The search covers 9 crystals of space group Im-3m. The goal is an elastic constant C12 of 145.04 GPa, within 5.00 GPa. Each candidate is calculated in turn with PBE in the unnamed code.

Earlier calculations give the mean nearest-neighbour distance for each candidate. They are listed below.

| candidate | mean nearest-neighbour distance (Å) |
|---|---|
| Ta4Co7Ge6 | 2.489 |
| Y3ScAu4 | 3.083 |
| Y3ScHg4 | 3.189 |
| InMo7 | 2.768 |
| Y3Mg4Sc | 3.253 |
| Y3ScRh4 | 2.932 |
| In7Mo | 3.161 |
| Au7W | 2.842 |
| NbAu7 | 2.861 |

Among crystals of space group Im-3m, those with a larger mean nearest-neighbour distance mostly have a lower elastic constant C12. Earlier results show this. The search uses it.

The search starts with Y3ScHg4. The result is 56.28 GPa. That is too low. The next candidate has a smaller mean nearest-neighbour distance. It is Au7W, at 2.842 Å, and it gives 162.24 GPa. A straight line through the last two results reaches the target at a mean nearest-neighbour distance near 2.898 Å. The closest candidate still left is Y3ScRh4 (2.932 Å), which gives 97.18 GPa. A linear estimate from the last two results gives a mean nearest-neighbour distance of about 2.866 Å. The nearest remaining candidate is NbAu7, with 2.861 Å. Its result is 148.52 GPa. This is the crystal sought. The search took four runs.